## Finding the biaxial strain in the (100) plane that gives ZnSiAs2 (I-42d) the wanted band gap

At which biaxial strain in the (100) plane does the band gap of ZnSiAs2 (I-42d) come to 1.019 eV, within 0.010 eV? We answer this with PBEsol calculations in Quantum ESPRESSO. The settings we can compute are limited to -3, -2, -1 and 0 %.

We start at −1 %, which gives 0.933 eV. We are below the target but do not yet know which way to go, so we also run at −2 %. That gives 0.840 eV. From a straight line through the two latest points, the target should lie near −0.1 %. At 0 %, the nearest available setting, we get 1.024 eV. We have our answer: 0 %, with a result of 1.024 eV. That took three runs.